This search goes through 8 crystals of space group Fm-3m one at a time, calculating the minimum direct gap with PBEsol in FLEUR MaX-R8.1, until one reaches 3.641 eV within 0.100 eV. The geometries used here come from an earlier relaxation with r2SCAN. Each candidate's mean atomic mass, already known, is given below.

\begin{tabular}{lr}
\hline
candidate & mean atomic mass (u) \\
\hline
K3ScCl6 & 37.50 \\
K2NaAlF6 & 24.22 \\
Rb2PtI6 & 125.27 \\
LiHf2BiO6 & 66.89 \\
In2SiF6 & 41.30 \\
Cs2GeH6 & 38.28 \\
Ca2TaAlO6 & 38.41 \\
K2PtI6 & 114.96 \\
\hline
\end{tabular}

Earlier results for crystals of space group Fm-3m suggest that the minimum direct gap is mostly smaller where the mean atomic mass is higher, and the search uses this as a guide.

Starting with K3ScCl6, we obtain 4.025 eV. The value is too high, so the next candidate, In2SiF6, has a higher mean atomic mass (41.30 u). It yields 3.708 eV. This is the crystal sought, so the search ends here.